This search covers 11 crystals that contain antimony. The target isotopically pure lattice thermal conductivity at 300 K is 25.6 W/(m K), with a tolerance of 1.0 W/(m K). One candidate at a time is calculated with PBEsol, using VASP. Earlier calculations give the transverse speed of sound of each candidate. The table lists them.

```
candidate,transverse speed of sound (km/s)
AlGa2Sb2As (Imm2),2.59
CuSbS2 (P3m1),2.43
Al2InSb2As (I-4m2),2.41
LaPtSb (half-Heusler),1.84
VRuSb (half-Heusler),2.43
AlGa2In2Sb5 (I-4m2),2.17
Al2GaSb2As (Cm),2.67
Al4Sb2AsP (I-42m),3.02
Al2GaSb3 (I-4m2),2.52
Al3InSb4 (P-43m),2.38
BSb (zinc blende),3.74
```

We use a rule from earlier results for crystals that contain antimony. In these crystals, the isotopically pure lattice thermal conductivity at 300 K mostly rises with the transverse speed of sound. So a higher transverse speed of sound points to a higher isotopically pure lattice thermal conductivity at 300 K.

First, LaPtSb is calculated. Its isotopically pure lattice thermal conductivity at 300 K is 1.3 W/(m K). The value is too low. We therefore choose a crystal with a higher transverse speed of sound. That crystal is Al3InSb4, with 2.38 km/s. It gives 16.8 W/(m K). A linear estimate from the last two results points to a transverse speed of sound of about 2.69 km/s. The closest remaining candidate is Al2GaSb2As, with 2.67 km/s. Its result is 24.5 W/(m K). This result is too low. A crystal with a higher transverse speed of sound is tried next. That is Al4Sb2AsP, with a transverse speed of sound of 3.02 km/s. It gives 29.0 W/(m K). The closest result of the search was 24.5 W/(m K), found for Al2GaSb2As. By the guiding rule and the values obtained, the wanted transverse speed of sound lies between 2.67 km/s and 3.02 km/s. None of the untried candidates reaches that range. The search ends at this point.